Here the target is a band gap of 3.287 eV, within 0.100 eV. There are 11 crystals that contain gallium to choose from. We work through them one at a time with r2SCAN in the unnamed code.

From earlier calculations we have the formation energy of all candidates. The table lists them.

\begin{tabular}{lrr}
\hline
candidate & structure & formation energy (eV/atom) \\
\hline
LiTaGaP3 & Ama2 & -0.35 \\
Sc2Al2Ga2InN7 & Imm2 & -0.94 \\
Ga2GeO5 & C2/c & -1.94 \\
ScGa2N3 & P3m1 & -0.98 \\
LaGaRu & P4/nmm & -0.61 \\
YSc2Ga2InN6 & Cm & -1.01 \\
AlGa4As4N & R3m & -0.37 \\
AgGaS2 & R3m & -0.48 \\
ZrTi3Al3Ga & Pm & -0.46 \\
Sr4AlGa3Si4H4 & P3m1 & -0.52 \\
NbGaBr6 & R-3 & -1.02 \\
\hline
\end{tabular}

Earlier results for crystals that contain gallium show a pattern. Those with a higher formation energy mostly have a smaller band gap. This guides our choice.

Our first choice is NbGaBr6. The calculation gives 0.778 eV. Too low. The next candidate should have a lower formation energy. We take Ga2GeO5 (-1.94 eV/atom), which gives 3.352 eV. This is the crystal we were looking for.